**Search over biaxial strain in the (001) plane for a chosen volume per atom of MgO (rock salt)**

This section searches for the biaxial strain in the (001) plane at which MgO (rock salt) has a volume per atom of 9.07 Å³, within 0.01 Å³. The runs use PBE+D3(BJ) in VASP. The data set covers -1.5, -1, -0.5 and 0 % and no intermediate settings.

The first run, at 0 %, gives 9.27 Å³. It is known that stretching a crystal usually gives it more volume. With the current value too high, the next setting is -0.5 %, and it gives 9.20 Å³. A straight line through the last two runs reaches the target at about -1.43 %. The nearest available setting is -1.5 %, which gives 9.07 Å³. With the target of 9.07 Å³ met within the tolerance, the search ends.